# The mean nearest-neighbour distance of ZrTiO4 (Cmmm) as a function of biaxial strain in the (001) plane

We searched for the biaxial strain in the (001) plane that brought the mean nearest-neighbour distance of ZrTiO4 (Cmmm) to 1.995 Å, to within 0.001 Å, using PET-OMAD-S calculations in UPET 0.3.1. Only a fixed set of settings was available for the simulations: -0.5, 0, +0.5 and +1 %.

The initial run was made at +0.5 % and gave 1.989 Å. With the current value too low, the search drew on a basic fact: stretching a crystal usually moves its atoms apart. Following it, the next run was made at +1 % and gave 1.994 Å. This matched 1.995 Å closely enough, and the search was complete.